**Finding the shear strain between [1-100] and [11-20] at which ScIn3O6 (R3) reaches a set mean nearest-neighbour distance**

At which shear strain between [1-100] and [11-20] does the mean nearest-neighbour distance of ScIn3O6 (R3) reach 2.1241 Å, within 0.0004 Å? I answer this with SevenNet-0 calculations in SevenNet 0.13.0. In this workflow I am limited to the settings 0, +1.5, +3 and +4.5 %.

At 0 %, the first calculation yields 2.1298 Å. Because the first run, at the end of the range, gave a value that was too high, I could only move in one direction. I chose +1.5 % and obtained 2.1270 Å. The straight line through the last two results crosses the target at about +3.1 %. At the nearest setting, +3 %, I get 2.1240 Å. The value is within the tolerance, which completes the search in three runs.